Matching a required ionisation energy within a set of films with (001) faces that contain oxygen

Using HSEsol in VASP, the ionisation energy is calculated for one candidate after another, in order to find which of 13 films with (001) faces that contain oxygen reaches 6.19 eV within 0.10 eV. All calculations use crystal structures that had previously been relaxed with PBEsol.

The band gap of each candidate is known from earlier calculations and is listed below.

| candidate | crystal structure | film | band gap (eV) |
|---|---|---|---|
| TiO2(001) | P4_2/mnm | 5.9 Å | 4.207 |
| Sr2TiO4(001) | I4/mmm | 18.8 Å | 3.494 |
| SnO2(001) | rutile | 8.0 Å | 2.146 |
| TiGe2O6(001) | C2 | 11.6 Å | 5.275 |
| TaInO4(001) | P2/c | 7.8 Å | 4.224 |
| SnSO(001) | P2_13 | 8.6 Å | 1.582 |
| HfO2(001) | P2_1/c | 10.3 Å | 5.259 |
| TaAlSeO3(001) | – | 10 Å, Se at the surface | 1.892 |
| HfTiO4(001) | P2/c | 5.0 Å | 4.458 |
| BeO(001) | P4_2/mnm | 4.0 Å | 6.361 |
| HfGeO4(001) | P2/c | 7.4 Å | 4.279 |
| TaAlTeO3(001) | – | 10 Å, Te at the surface | 0.576 |
| TaAlO4(001) | – | 10 Å, O at the surface | 4.485 |

Earlier results for films with (001) faces that contain oxygen show that those with a larger band gap mostly have a higher ionisation energy. This guides the choice of candidates. The first candidate is SnO2(001), whose ionisation energy comes out as 7.75 eV. The value is too high. Taking TaAlTeO3(001) next, whose band gap is 0.576 eV and thus smaller, gives 4.72 eV. A straight line through the last two results puts the target at a band gap of about 1.338 eV. Of the crystals left, SnSO(001) comes nearest, with 1.582 eV. It gives 6.74 eV. The search therefore ends without a match. On the evidence of the results so far and the rule that guided the search, the wanted crystal should have a band gap between 0.576 eV and 1.582 eV, yet none of the untried candidates falls within that interval. The closest value obtained was that of SnSO(001), at 6.74 eV.